Search over pressure for a chosen lattice parameter b of In2Cu3Bi (Amm2)

This search looks for the pressure at which the lattice parameter b of In2Cu3Bi (Amm2) hits 4.201 Å to within 0.007 Å, using PET-MAD-S 1.6 as implemented in UPET. Calculations can be done at 0, 2.5, 5 and 10 GPa, and at no other setting.

We start at 0 GPa and get 4.241 Å. The value so far is too high. Since pressure usually shortens the lattice parameters, the next setting to try is 5 GPa, which gives 4.160 Å.

The linear estimate from the two latest results is about 2.5 GPa. At 2.5 GPa, the nearest available setting, the result is 4.198 Å. That meets the target of 4.201 Å within the tolerance, so no further runs are needed.

Below is the full list of runs, in the same order as they were made.

\begin{tabular}{lr}
\hline
pressure (GPa) & b (Å) \\
\hline
0 & 4.241 \\
5 & 4.160 \\
2.5 & 4.198 \\
\hline
\end{tabular}